## Screening crystals with the rock-salt structure for a target density

Using VASP with PBE, I determine which of 8 crystals with the rock-salt structure has a density of 6.552 g/cm³, to within 0.200 g/cm³, by calculating one candidate after another.

The mean atomic mass is already known for each candidate:

| candidate | mean atomic mass (u) |
|---|---|
| ErOs | 178.7 |
| YHg | 144.7 |
| TeF | 73.3 |
| NaHf | 100.7 |
| YBe | 49.0 |
| KLi | 23.0 |
| ZnS | 48.7 |
| BiS | 120.5 |

Earlier results for crystals with the rock-salt structure show that those with a higher mean atomic mass mostly have a higher density. I use this to guide the choice of the next candidate. My first calculation is for BiS. It gives 7.586 g/cm³. With the result above the target, I go to a lower mean atomic mass and calculate TeF (73.3 u). It gives 5.909 g/cm³. The linear estimate points to a mean atomic mass of about 91.4 u. I take NaHf, whose mean atomic mass of 100.7 u is nearest among the remaining ones, and get 6.667 g/cm³. This crystal is the one I was looking for, so the search ends here.